The task is to pick, from 10 crystals that contain silver, the one whose maximum zone-centre phonon frequency without LO shift is 249.04 cm⁻¹ within 3.00 cm⁻¹. We work through the candidates one by one, using PET-OMat-S in UPET. Earlier calculations give the volume per atom for every candidate, as shown in the following table.

```
candidate   structure  volume per atom (Å³)
NiAg3            Pnnm                  16.0
Co2CuAg         P-6m2                  13.0
Ag3BrCl2        P-6m2                  23.3
GaCoAgSb       Pmn2_1                  17.6
InCu2Ag3        P-6m2                  17.0
Mn2GaAg4Sn       R-3m                  17.6
Y3Ag4             R-3                  23.4
Ga6AgAu          R-3m                  19.7
Ag3Mo5           C2/m                  16.4
CoAgSn         I4/mmm                  17.2
```

Among crystals that contain silver, earlier results show that the maximum zone-centre phonon frequency without LO shift is mostly lower when the volume per atom is larger. This guides our choice of candidate.

Starting with InCu2Ag3, we get a maximum zone-centre phonon frequency without LO shift of 193.29 cm⁻¹.

To bring the value up toward the target, we try Co2CuAg, with a smaller volume per atom of 13.0 Å³. The result is 248.77 cm⁻¹.

This lies within the tolerance, so the search ends with this crystal.